## Matching a wanted maximum zone-centre phonon frequency without LO shift within a set of crystals that contain chromium

Here we have 14 crystals that contain chromium. We want one whose maximum zone-centre phonon frequency without LO shift is 232.59 cm⁻¹, give or take 20.00 cm⁻¹. The runs use PET-OMat-S in UPET 0.3.1, one candidate at a time.

The table shows the bulk modulus for each candidate. These values come from earlier calculations.

```
candidate           bulk modulus (GPa)
CrGaFeCo (F-43m)                 124.7
Cr2Te3 (R-3)                      33.5
HfTaCrN3 (P3m1)                  263.5
Cr3GeO8 (Pmmm)                   199.9
TiCrC2 (P4/mmm)                  217.8
Cr6InSi (Pm-3)                   182.1
Cr3In2Fe3 (P-6m2)                102.1
Sr2MnCrO6 (P4/mmm)               141.1
TiCrB (P-62m)                    203.2
Cr2TeSe (P-3m1)                   58.4
Cr5Ni (Cmmm)                     164.4
CrFeCo2P2 (P-62m)                185.7
CrW2MoN4 (Cm)                    341.1
TaNbCrN3 (P3m1)                  266.8
```

For crystals that contain chromium, earlier results link bulk modulus and maximum zone-centre phonon frequency without LO shift. Where the bulk modulus is higher, the maximum zone-centre phonon frequency without LO shift is mostly higher too. This helps us pick candidates.

The first candidate is CrW2MoN4. Its maximum zone-centre phonon frequency without LO shift comes out as 639.61 cm⁻¹.

The value is above the target. Next comes Cr5Ni, whose bulk modulus is lower at 164.4 GPa. The result is 302.33 cm⁻¹.

Linear estimate puts the bulk modulus at about 127.9 GPa, so CrGaFeCo (124.7 GPa) is next. It gives 260.80 cm⁻¹.

The straight line through the last two results reaches the target at a bulk modulus of about 97.7 GPa, and Cr3In2Fe3 (102.1 GPa) is closest among those left. It gives 257.68 cm⁻¹.

Too high. We need a lower bulk modulus, so we take Cr2TeSe (58.4 GPa). It gives 220.79 cm⁻¹.

So this is the crystal we were looking for.